Among 15 crystals of space group R-3m, we are looking for one with a volume per atom of 22.956 Å³, within 0.800 Å³. We compute the volume per atom for one crystal after another, using PET-OMat-S in UPET 0.3.1.

For every candidate we already know the mean atomic mass, listed below.

\begin{tabular}{lr}
\hline
candidate & mean atomic mass (u) \\
\hline
In6AgAu & 124.22 \\
Sb & 121.76 \\
CdPb3S4 & 107.78 \\
Al4In & 44.55 \\
Ti6NbN7 & 34.15 \\
Sr4Se3S & 77.43 \\
Zr4C3N & 51.87 \\
CuMo & 79.75 \\
GdInN2 & 75.02 \\
HgPbTe2 & 165.75 \\
FeNi2Pt & 92.08 \\
SnPbSe2 & 120.96 \\
ZrNb4N5 & 53.29 \\
AlCo3SnS2 & 55.23 \\
La2AlAg5 & 105.52 \\
\hline
\end{tabular}

For crystals of space group R-3m, earlier results suggest that a higher mean atomic mass mostly goes with a larger volume per atom. That tells us which candidate to try.

First up is HgPbTe2, with a volume per atom of 32.185 Å³. Too high. Sb, whose mean atomic mass is 121.76 u, is lower in mean atomic mass and gives 32.022 Å³. The result exceeds the target, so a lower mean atomic mass is needed. CuMo has 79.75 u and gives 14.094 Å³. Linearly, the last two results point to a mean atomic mass near 100.52 u. The closest candidate still open is La2AlAg5 at 105.52 u, which gives 22.772 Å³. This result is close enough to 22.956 Å³, which makes it the crystal we were after.